Searching over pressure for a target lattice parameter a in Y2CuO4 (I4/mmm)

Using PET-OMat-S in UPET 0.3.1, I searched for the pressure that brings the lattice parameter a of Y2CuO4 (I4/mmm) to 3.8435 Å, within 0.0030 Å. The available settings are 0, 2, 4, 6 and 8 GPa. No runs are possible between or beyond these values.

The search began at 0 GPa, with a result of 3.8729 Å.

At this point the result was too high. It is known that pressure usually shortens the lattice parameters, and that told me which side to search on. The next setting was 2 GPa, with a result of 3.8587 Å.

A straight line through the last two runs reaches the target at about 4.1 GPa. The nearest setting available is 4 GPa, and it gave 3.8454 Å.

Since this lies within the tolerance, no further runs were needed. The search took three runs in total.